The question was at which number of layers the band gap of CdCl2 (R-3m) would come to 3.21 eV, with a tolerance of 0.02 eV. Calculations with LDA in FLEUR were used to answer it. Structural relaxation had been carried out earlier with PBE+D3(BJ), and the relaxed structures were used as given. Only the settings 1, 2, 3 and 5 layers were accessible to the calculations.

Starting at 3 layers, the calculation returned 3.33 eV. This came out too high, but one run alone did not show the direction, so a second run followed at 1 layer, giving 3.68 eV. Because the last step went the wrong way, we ran the calculation at 5 layers on the other side and obtained 3.22 eV. That result was close enough to 3.21 eV, so the search stopped after three runs.